## Finding a crystal with a chosen formation energy among crystals of space group I422

Out of 10 crystals of space group I422, the goal is one with a formation energy of -0.082 eV/atom, within 0.020 eV/atom. Candidates are calculated one after another with PBEsol in GPAW. For each candidate, the mean nearest-neighbour distance is known from earlier work. The table lists them.

```
candidate	mean nearest-neighbour distance (Å)
Al4CuRu	2.5480
Al4CuRh	2.5436
SrMgO4	1.8029
Zr2WMoTe16	2.8330
ScNbPb4	2.9881
NaLiIn2Te4	2.9667
Al4CuAu	2.6145
Al4CuPt	2.5660
In4CuAu	2.8099
AuRhPb4	2.9558
```

What helps in picking candidates is that, for crystals of space group I422, earlier results mostly pair a larger mean nearest-neighbour distance with a higher formation energy.

The first candidate is Al4CuRh, and its formation energy comes out at -0.434 eV/atom. That is too low, so the next candidate should have a larger mean nearest-neighbour distance: Zr2WMoTe16, with 2.8330 Å. It gives -0.336 eV/atom. The result is below the target, so I moved to a crystal with a larger mean nearest-neighbour distance, namely ScNbPb4 (2.9881 Å). That gives -0.017 eV/atom. A linear estimate from the last two results suggests a mean nearest-neighbour distance of about 2.9565 Å. Among those left, AuRhPb4 is closest with 2.9558 Å. Its result is -0.071 eV/atom. So this crystal is the one, found after four runs.